To find the biaxial strain in the (0001) plane at which ScGaIn2O6 (R3) has a mean nearest-neighbour distance of 2.0688 Å (within 0.0020 Å), I ran a series of PBE calculations with VASP 6.6.1. Only -1.2, 0, +1.2 and +2.4 % are available as settings for the runs.

The search begins at -1.2 %, which gives 2.0419 Å. The value so far is too low, and since stretching a crystal usually moves its atoms apart, the next setting to try is 0 %, which gives 2.0541 Å. Following a linear estimate based on the last two runs, the target lies near +1.4 %. The nearest available choice, +1.2 %, gives 2.0680 Å. That meets the target within the tolerance, so we can stop here.